This search goes through 13 crystals of space group Pm-3m that contain carbon one at a time, calculating the bulk modulus with MACE-MPA-0 in MACE, until one reaches 185.9 GPa within 7.0 GPa.

Earlier calculations give the formation energy of each candidate:

```
candidate  formation energy (eV/atom)
Zr4C3N                         -1.131
Ta4Si3C                         0.018
AlFe3C                         -0.163
HfTa3C4                        -0.773
Ti4C3N                         -1.108
TaNb3C4                        -0.572
Cr4CN3                         -0.330
Co3HgC                          0.229
CaNi3C                         -0.053
Hf3WC4                         -0.722
In4CN3                          0.535
ZnCo3C                         -0.026
Hf4C3N                         -1.286
```

Going by earlier results for crystals of space group Pm-3m that contain carbon, candidates with a higher formation energy should mostly have a lower bulk modulus, so the choice is made on that basis. The first candidate is AlFe3C, with a bulk modulus of 215.1 GPa. Too high. A higher formation energy should help, so ZnCo3C (-0.026 eV/atom) comes next, giving 201.9 GPa. A linear estimate from the last two points suggests a formation energy near 0.140 eV/atom. The closest remaining candidate is Co3HgC, at 0.229 eV/atom, giving 182.8 GPa. So this is the one, and the search is complete after three runs.